Which of 10 crystals that contain nitrogen has a band gap of 2.27 eV, within 0.20 eV? The band gap is calculated with PBEsol in SIESTA 5.4.2, one candidate at a time. Prior to these calculations, all structures had been relaxed with PBE. The candidates are listed with their known mean atomic masses:

```json
[
  {"candidate": "Al3BN4", "structure": "P3m1", "mean atomic mass (u)": 18},
  {"candidate": "Ta2N", "structure": "P-31m", "mean atomic mass (u)": 125},
  {"candidate": "LuSbPNF2", "structure": "Pmm2", "mean atomic mass (u)": 63},
  {"candidate": "Al2Ga2PN3", "structure": "P3m1", "mean atomic mass (u)": 33},
  {"candidate": "LuSbN2F2", "structure": "P-4m2", "mean atomic mass (u)": 60},
  {"candidate": "ScInN2", "structure": "C2/m", "mean atomic mass (u)": 47},
  {"candidate": "MgSiN2", "structure": "Pna2_1", "mean atomic mass (u)": 20},
  {"candidate": "ScAl3N4", "structure": "P-43m", "mean atomic mass (u)": 23},
  {"candidate": "YAl2BN4", "structure": "Pm", "mean atomic mass (u)": 26},
  {"candidate": "ZrTi2N3", "structure": "P-3m1", "mean atomic mass (u)": 38}
]
```

The selection was guided by earlier results for crystals that contain nitrogen, according to which those with a higher mean atomic mass mostly have a smaller band gap. The search begins with LuSbPNF2, which gives 0.00 eV. Below target, hence a candidate with a lower mean atomic mass: MgSiN2 (mean atomic mass 20 u) gives 3.99 eV. Linear estimate: mean atomic mass about 39 u. The closest remaining candidate is ZrTi2N3, at 38 u. Result: 0.00 eV. From a straight line through the latest two points, a mean atomic mass of about 28 u is expected. YAl2BN4 (26 u) is calculated next: 1.84 eV. By the linear estimate, the mean atomic mass should be about 23 u. Nearest among the remaining crystals: ScAl3N4, 23 u, giving 3.13 eV. Result after five runs: the interval from 23 u to 26 u is indicated for the mean atomic mass, but no candidate left untried lies inside it. The nearest value was 1.84 eV, found for YAl2BN4. The search is recorded as ending without a match.